Tuning the volume per atom of Zr3Hf2O10 (I4/mmm) by biaxial strain in the (001) plane

To establish the biaxial strain in the (001) plane at which the volume per atom of Zr3Hf2O10 (I4/mmm) equaled 11.35 Å³ to within 0.05 Å³, a series of MACE-MPA-0 calculations was run in MACE. Only the settings 0, +1.2, +2.4 and +3.6 % were available for the calculations.

The search began at 0 %, which gave 11.22 Å³.

Because stretching a crystal usually gives it more volume and the last result was too low, the search proceeded to +2.4 %. This run gave 11.68 Å³.

A straight line through the last two runs reached the target at about +0.7 %. The nearest available setting, +1.2 %, gave 11.45 Å³.

No available setting met the target. The target of 11.35 Å³ lay between the results for 0 % and +1.2 %, which are neighbouring settings, but neither result fell within the tolerance. The closest was +1.2 %, with 11.45 Å³. Linear interpolation between the two results placed the target at about +0.7 %.